**Finding a chosen volume per atom among crystals of three elements**

The target is a volume per atom of 17.8 Å³, within 0.6 Å³. There are 16 crystals of three elements to choose from. Candidates are calculated one by one, using PBE+U in VASP. No calculation is needed for the mean atomic mass. It is known for every candidate, as listed.

```
candidate         structure  mean atomic mass (u)
Ca4Ni9O17                C2                  32.0
Ni3SiO5              P4/nmm                  31.6
GdRuSi3               Pm-3m                  68.5
VAg4F7                   Cm                  51.3
K5Fe3O6               I-42d                  32.8
Mg3Mn2O7             Cmc2_1                  24.6
NbCr3O7                 P-1                  32.8
Mn2Cu5O6              P-31m                  40.3
MgZnO2                P-4m2                  30.4
GdAgSi2                C2/m                  80.3
TmFeO3                   Cc                  54.6
TiSnO3     cubic perovskite                  42.9
Gd3Fe3Pb4             I-43d                 146.8
LiCr8O13                R-3                  28.7
Ni3NF12               Im-3m                  26.1
Eu3Y2Bi3           P6_3/mcm                 157.6
```

Earlier results for crystals of three elements show a trend. Those with a higher mean atomic mass mostly have a larger volume per atom. This guides the choice.

Start with TmFeO3. The calculation gives 12.4 Å³. That is too low. So the next crystal should have a higher mean atomic mass. The choice is GdAgSi2, with a mean atomic mass of 80.3 u. It gives 19.8 Å³. The last two results define a straight line. That line meets the target at a mean atomic mass near 73.4 u. So GdRuSi3 is next, at 68.5 u. It yields 16.5 Å³. Consider where the search now stands. Judging by the results and the search rule, the wanted mean atomic mass lies between 68.5 u and 80.3 u. Every candidate still untried falls outside this interval. The best result so far is that of GdRuSi3. It reached 16.5 Å³. The search therefore closes without a match.